### Search over biaxial strain in the (0001) plane for a target minimum direct gap in Al2SeS (P-6m2)

At what biaxial strain in the (0001) plane does the minimum direct gap of Al2SeS (P-6m2) come to 1.95 eV, within 0.04 eV? To answer this, we ran calculations with PBE+D3(BJ) in VASP 6.6.1 at a sequence of settings. The set of settings we were able to run comprises 0, +0.75, +1.5 and +2.25 % and nothing else.

At +2.25 %, the first calculation returned 1.88 eV. After the first run, made at an extreme of the range, came out too low, the direction of the search was fixed, and the following run at +1.5 % produced 2.06 eV. The search ended without a setting that meets the tolerance. The target of 1.95 eV lies between the results for the neighbouring settings +1.5 % and +2.25 %, but neither comes close enough, and the nearer of the two is +2.25 % with 1.88 eV. A straight line between the two results reaches the target at about +1.96 %.